We want the biaxial strain in the (110) plane at which the in-plane stress of NiO (rock salt) reaches −6.84 GPa, within 0.60 GPa. Rigid-ion Morse calculations in LAMMPS 22 Jul 2025 answer this. Only a fixed set of settings is available: -1.6, -0.8, +0.8 and +1.6 %.

We begin with −0.8 %. This gives −3.19 GPa. Physics points the way here: more stretching needs more tensile stress. With the value too high, we pick −1.6 %. The result is −6.56 GPa. We are within the tolerance now, and the search stops after two runs.